The question is which thickness of a film with (010) faces gives AlAuS3 (Cc) a mean nearest-neighbour distance of 2.2605 Å, within 0.0030 Å. Runs at several settings with PBEsol in VASP 6.6.1 answer it. For reference, the available settings are 5.6, 11.3, 16.9 and 22.5 Å, and no others.

At 22.5 Å, the first calculation yields 2.3038 Å.
A value above the target at the outermost setting leaves settings on one side only. The next, 16.9 Å, yields 2.2869 Å.
That was a step in the right direction, though too short. At 11.3 Å, further along, the result is 2.2601 Å.
The value is now close enough to 2.2605 Å, and the search ends after three runs.

Each run mentioned above is listed here, from first to last.

```
thickness (Å),mean nearest-neighbour distance (Å)
22.5,2.3038
16.9,2.2869
11.3,2.2601
```